# Searching crystals that contain zirconium for a target band gap

This entry identifies which of 13 crystals that contain zirconium has a band gap of 1.906 eV, within 0.200 eV. It calculates the band gap for one candidate at a time with PBEsol in CP2K. The crystal structures come from an earlier relaxation with a different method, PBE.

The table below gives the known mean atomic mass for all candidates.

```
candidate   structure  mean atomic mass (u)
Zr10Al3Sb3      P-62m                  84.9
SrZrAl2O6         R32                  32.9
ZrWN2          P4/mmm                  75.8
BaZrIn3Sn3       P4mm                 116.1
SrZr2PbO6          Cm                  57.3
CaZrIn3Sn3       P4mm                 104.0
ZrHfTi2O8        C2/m                  41.1
ZrSiGeO6           P2                  32.0
ZrHfSi2O8          Pm                  37.8
ZrTiSe4         P-4m2                  75.8
ScZrTiTaO8        I-4                  41.1
PbZrO3         I4/mcm                  69.3
ZrVSi          P4/nmm                  56.8
```

For crystals that contain zirconium, earlier results link a higher mean atomic mass to a smaller band gap in most cases. The choice of the next candidate follows this trend.

SrZr2PbO6 comes first and gives 3.453 eV.

Too high. A candidate with a higher mean atomic mass follows, namely Zr10Al3Sb3 at 84.9 u, and yields 0.000 eV.

The last two results, joined by a straight line, point to a mean atomic mass of about 69.7 u. PbZrO3 (69.3 u) lies nearest and gives 2.019 eV.

This crystal is the one the search looks for, so the search stops here.